**Finding the pressure that sets the volume per atom of GaAs (rock salt)**

We wish to know the pressure at which the volume per atom of GaAs (rock salt) comes to 18.20 Å³, give or take 0.20 Å³. Calculations with r2SCAN, carried out in the unnamed plane-wave code, will settle the question. It should be borne in mind that the computations are limited to -2, -1, 0, 1.8, 4.2, 9, 18, 30, 45 and 60 GPa.

The opening run is made at 0 GPa, and it returns 18.93 Å³. As the current value is too high and pressure lowers the volume per atom, the search moves to 18 GPa. This gives 16.23 Å³. Drawing a straight line through the two most recent results, we expect the target near 4.9 GPa. We therefore run at 4.2 GPa, the closest setting to hand, and obtain 18.08 Å³. This meets the target of 18.20 Å³ within the tolerance, and the search ends after three runs.